Crystals that contain phosphorus: looking for a chosen elastic constant C13

Among 11 crystals that contain phosphorus, we want one whose elastic constant C13 comes to 15.8 GPa, within 3.0 GPa. Calculations run one candidate at a time with LDA in GPAW.

From earlier calculations, the volume per atom is already known for every candidate:

\begin{tabular}{lr}
\hline
candidate & volume per atom (Å³) \\
\hline
In4AsP3 (I-42m) & 25.260 \\
ZrPI (P3m1) & 25.412 \\
Y4AsPS3 (P-6m2) & 23.384 \\
InP (wurtzite) & 24.569 \\
CsMg4As2P (P4/mmm) & 24.624 \\
In4SbP3 (I-42m) & 26.566 \\
InB3P4 (I-42m) & 14.005 \\
B2PN (R3m) & 8.521 \\
AlGa2AsP2 (I-4m2) & 20.800 \\
InBP2 (P-4m2) & 17.089 \\
BPSe4 (I-4) & 21.424 \\
\hline
\end{tabular}

In earlier results for crystals that contain phosphorus, the ones whose volume per atom is larger mostly have an elastic constant C13 that is lower, so the volume per atom is a useful guide here.

The first candidate is ZrPI, and its elastic constant C13 comes out as 9.2 GPa. Below the target. Y4AsPS3 has a smaller volume per atom, 23.384 Å³, and gives 36.6 GPa. A straight line through the last two results puts the target at a volume per atom of about 24.924 Å³. Of the candidates left, CsMg4As2P comes nearest (24.624 Å³), and it gives 13.9 GPa. This is the crystal we were looking for, so the search stops here.